Goal: find the share of Se replaced by S at which the mean nearest-neighbour distance of PdSe2 (Pa-3) reaches 2.4942 Å, within 0.0100 Å. Calculations with PBE in VASP. We can compute at 0, 12.5, 62.5, 87.5 and 100 %, and at no setting in between.

Run 1: 100 %, result 2.2058 Å. Starting at an end of the range gave a value that was too low. That leaves settings on one side only. The next run uses 87.5 % and gives 2.2270 Å. The step went the right way but too little. At 62.5 % the result is 2.2993 Å. Right direction, not far enough. Next run at 12.5 %: 2.4565 Å. The last two runs put the target at about 1 % on a straight line. The closest setting, 0 %, gives 2.5008 Å. The target is met within tolerance after five runs. No further runs.

For reference, the full sequence of runs is collected in the following table.

\begin{tabular}{lr}
\hline
share replaced (\%) & mean nearest-neighbour distance (Å) \\
\hline
100 & 2.2058 \\
87.5 & 2.2270 \\
62.5 & 2.2993 \\
12.5 & 2.4565 \\
0 & 2.5008 \\
\hline
\end{tabular}